The question here is at which biaxial strain in the (0001) plane the in-plane stress of Ti2AlC (P6_3/mmc) reaches -4.306 GPa, within 0.700 GPa. I answered it with LDA calculations in Quantum ESPRESSO 7.5. The set of possible settings is -2, -1, +1 and +2 %, and no others can be run.

The first run, at +2 %, gives 6.855 GPa.

So far the result is too high. Since more stretching needs more tensile stress, the next setting should be -1 %. The run with -1 % gives -3.934 GPa.

The target of -4.306 GPa is met within the tolerance. The search took two runs.